Problem: for ScS (rock salt), which share of Sc replaced by Mn brings the lattice parameter c to 5.17 Å within 0.01 Å? Each trial is a PET-OMat-S calculation in UPET 0.3.1. The available settings are limited to 0, 33.3, 66.7 and 100 %.

The first run, at 100 %, gives 4.97 Å. The first run, at an end of the range, falls short, so the remaining candidates all lie on one side of it. The next, 33.3 %, yields 5.19 Å. The target lies between the results at 33.3 % and 100 %, so 66.7 %, between the two, comes next. It gives 5.17 Å. Close enough to 5.17 Å, within the tolerance. Done.

For reference, all runs of this exercise are tabulated below in the order performed.

```
share replaced (%),c (Å)
100,4.97
33.3,5.19
66.7,5.17
```